Finding the biaxial strain in the (0001) plane that gives InAgO2 (R-3m) a chosen bulk modulus

We want the biaxial strain in the (0001) plane at which InAgO2 (R-3m) has a bulk modulus of 120.63 GPa. A deviation of up to 2.00 GPa is acceptable. The calculations use PBEsol in Quantum ESPRESSO 7.5. Runs are available only at 0, +1.5, +3 and +4.5 %.

The first run, at 0 %, gives 124.91 GPa. The search starts at the edge of the range of settings. That first value is already too high. So every remaining candidate lies on one side. Next comes +3 %. The result is 106.80 GPa.

One result at 0 % and one at +3 % enclose the target. The next setting, +1.5 %, lies in between. It yields 115.58 GPa. The search ends without a match. Settings 0 % and +1.5 % sit next to each other. Their results enclose 120.63 GPa. Neither is close enough. The best run is 0 %, giving 124.91 GPa. A linear estimate places the target at about +0.7 %.